**Screening crystals of space group P4/mmm that contain tungsten for a target density**

Sought here is a crystal among 9 crystals of space group P4/mmm that contain tungsten with a density of 7.247 g/cm³, within 0.500 g/cm³. Values come from r2SCAN in VASP, one candidate at a time. Known values of mean atomic mass for the candidates are as follows.

```
candidate  mean atomic mass (u)
HfW                      181.17
CrW2O9                    46.97
VWSi2Ge2                  72.70
PtRhW6                   175.13
TaWC2                     97.20
W3MoO12                   52.47
TaAl6W                    65.84
TaRu6W                   121.40
TaW                      182.39
```

The choice is guided by earlier results for crystals of space group P4/mmm that contain tungsten: where the mean atomic mass is higher, the density is mostly higher too.

First up: CrW2O9, with a density of 5.855 g/cm³. Below target, so the search moves to a higher mean atomic mass: TaAl6W at 65.84 u gives 7.171 g/cm³. This is the crystal that was looked for. It meets 7.247 g/cm³, and the search needed two runs.